Using PBEsol in the unnamed plane-wave code, candidates from 8 crystals of space group F-43m are calculated one after the other until one has a longitudinal speed of sound within 0.070 km/s of 5.436 km/s. Candidates and their known mean atomic mass:

\begin{tabular}{lr}
\hline
candidate & mean atomic mass (u) \\
\hline
ZrMnIrGe & 102.8 \\
TiMnIrGe & 91.9 \\
NbMnGaCo & 69.1 \\
NaLuRhSb & 105.7 \\
Ti2TaW & 115.1 \\
NbMnInCo & 80.4 \\
HfMnIrGe & 124.6 \\
ZrHfAl4 & 62.9 \\
\hline
\end{tabular}

Earlier results for crystals of space group F-43m show that those with a higher mean atomic mass mostly have a lower longitudinal speed of sound. This guides the choice among the candidates. A first calculation on NbMnGaCo returns 6.366 km/s. With the value too high, TiMnIrGe comes next for its higher mean atomic mass of 91.9 u, and it gives 5.768 km/s. The linear estimate from the last two results is a mean atomic mass of about 104.6 u. Of the crystals left, NaLuRhSb, at 105.7 u, is nearest, and it gives 4.102 km/s. Too low. Next is ZrMnIrGe, which has a lower mean atomic mass (102.8 u), giving 5.234 km/s. Search closed without a result. The target was 5.436 km/s, and from the completed runs and the search rule the mean atomic mass needed falls between 91.9 u and 102.8 u. For the candidates still untried, every mean atomic mass lies outside that range. ZrMnIrGe's result of 5.234 km/s came closest.